### Screening crystals of space group Cm for a specified formation energy

We look among 11 crystals of space group Cm for one whose formation energy equals -1.1073 eV/atom to within 0.0400 eV/atom. Each candidate in turn receives a PBEsol calculation in the unnamed plane-wave code. Earlier calculations give the volume per atom of each candidate, as the following table lists.

| candidate | volume per atom (Å³) |
|---|---|
| AlGa2InSb3As | 28.5 |
| Hf5Cr2WN8 | 10.7 |
| LuScTa2O8 | 12.8 |
| BiSb3Te5Se | 31.1 |
| AlGa3GeSb2Te | 27.6 |
| AlGa3PN3 | 13.1 |
| Ni2Pt2SiGe | 14.1 |
| MgCoHg2O4 | 13.9 |
| Al7Sb4As3 | 26.3 |
| Al2InB3Sb3As3 | 21.3 |
| GaIn2As2P | 25.3 |

Earlier calculations on crystals of space group Cm reveal a trend: the crystals with a larger volume per atom mostly show a higher formation energy as well. The search follows this trend.

1. The search starts with GaIn2As2P. Its formation energy is -0.2366 eV/atom.
2. We are above the target and move to Al2InB3Sb3As3, whose volume per atom of 21.3 Å³ is smaller. This gives 0.3103 eV/atom.
3. Here Al2InB3Sb3As3 departs from the expected trend and moves away from the target, so more than the volume per atom matters. The search continues. Since the result exceeds the target, the next candidate has a smaller volume per atom. We take Hf5Cr2WN8 (10.7 Å³) and find -1.1081 eV/atom.

The result meets the target of -1.1073 eV/atom, so this crystal is the one sought.